We search 12 crystals of space group Amm2 that contain oxygen for an effective hole mass of 1.460 mₑ, within 0.040 mₑ. Each candidate is calculated in turn with LDA in VASP. For each candidate, the minimum direct gap is known from earlier work. The table collects these results.

| candidate | minimum direct gap (eV) |
|---|---|
| Sr2HfPbO6 | 1.59 |
| CaHf2SnO6 | 3.25 |
| Hf2SnPbO6 | 2.38 |
| Na2TaNbO6 | 3.71 |
| GeSnO3 | 2.83 |
| VInPb2O6 | 2.41 |
| VAlPb2O6 | 1.13 |
| TaNbAg2O6 | 1.32 |
| ZrTiPb2O6 | 2.12 |
| SnSiO3 | 2.39 |
| ScVPb2O6 | 2.05 |
| BaHf2PbO6 | 3.89 |

In earlier results for crystals of space group Amm2 that contain oxygen, the minimum direct gap and the effective hole mass mostly rise together. A larger minimum direct gap thus points to a larger effective hole mass. This guides the choice. We start with VInPb2O6. The calculated effective hole mass is 0.581 mₑ. Since the result is too low, CaHf2SnO6 comes next. Its minimum direct gap of 3.25 eV is larger. The calculation gives 1.452 mₑ. This is the crystal that was sought.